# Locating a prescribed band gap within a set of crystals of space group Imm2 that contain arsenic

Which of 10 crystals of space group Imm2 that contain arsenic has a band gap of 0.842 eV, within 0.030 eV? Calculations with PBEsol in GPAW are run for one candidate at a time. Earlier calculations give the mean nearest-neighbour distance of each candidate. The values are listed below.

| candidate | mean nearest-neighbour distance (Å) |
|---|---|
| Al5SbAs4 | 2.480 |
| In5Sb2As3 | 2.663 |
| Al5Sb2As3 | 2.499 |
| B3SbAsP | 2.062 |
| Ga5Sb2As3 | 2.496 |
| Ga2InSb2As | 2.556 |
| In5As4P | 2.597 |
| In2AsP | 2.735 |
| Al5As3P2 | 2.401 |
| AlInBAs3 | 2.335 |

Among crystals of space group Imm2 that contain arsenic, a larger mean nearest-neighbour distance mostly goes with a smaller value of the band gap, according to earlier results. The search uses this relation.

For the first candidate, In2AsP, the band gap is 0.000 eV.

The target lies above this value. The next crystal should have a smaller mean nearest-neighbour distance, and Al5As3P2, at 2.401 Å, is chosen. Its result is 1.288 eV.

A linear estimate from the last two results places the target near a mean nearest-neighbour distance of 2.517 Å. The closest remaining candidate is Al5Sb2As3, at 2.499 Å. Its result is 0.682 eV.

A linear estimate based on the two most recent results suggests a mean nearest-neighbour distance of about 2.473 Å. The nearest remaining crystal is Al5SbAs4, whose mean nearest-neighbour distance is 2.480 Å. It gives 0.846 eV.

With this result the sought crystal is found. The search is complete.